It was to be determined at which biaxial strain in the (0001) plane the minimum direct gap of Ga4Se3S (P3m1) comes to 1.58 eV within 0.05 eV. Calculations were performed with GPAW at the r2SCAN+D3(BJ) level. Structural relaxation had been performed with PBE+D3(BJ) before the calculations reported here. Calculations can be performed only at the following settings: -2, -1, 0, +1 and +2 %.

The search was started at +2 %. The result was 0.90 eV.

A value below the target was obtained in the first run, which used a setting at one end of the range. The search is therefore continued on the one remaining side, with +1 %. The result is 1.12 eV.

A straight line through the last two runs reaches the target at about -1.1 %. The nearest available setting, -1 %, was used next and gave 1.61 eV.

The tolerance is met, and the search is concluded with three runs in total.